Searching crystals of space group R-3c for a chosen formation energy

This part looks for a crystal among 12 crystals of space group R-3c whose formation energy is −1.68 eV/atom, with a tolerance of 0.09 eV/atom. Candidates are calculated one after the other with PBEsol, using GPAW. The table below lists the volume per atom of each candidate, taken from earlier calculations.

| candidate | volume per atom (Å³) |
|---|---|
| Mn2Te3 | 21.583 |
| NaNO3 | 12.445 |
| In2O3 | 12.710 |
| Al5Ni | 14.748 |
| CeCoO3 | 10.631 |
| Ga2S3 | 18.162 |
| ZnSiO3 | 10.601 |
| ZnCO3 | 9.309 |
| GaF3 | 11.817 |
| YCoO3 | 9.979 |
| ZrCdS3 | 21.866 |
| Ti3N2 | 10.951 |

The choice of candidates was guided by a trend seen in earlier results for crystals of space group R-3c: those with a larger volume per atom mostly have a higher formation energy. For the first candidate, YCoO3, the calculated formation energy is −2.34 eV/atom. This is too low, so the next candidate has a larger volume per atom: In2O3, with 12.710 Å³. It gives −1.63 eV/atom. Since this lies within the tolerance, this crystal is the one being searched for.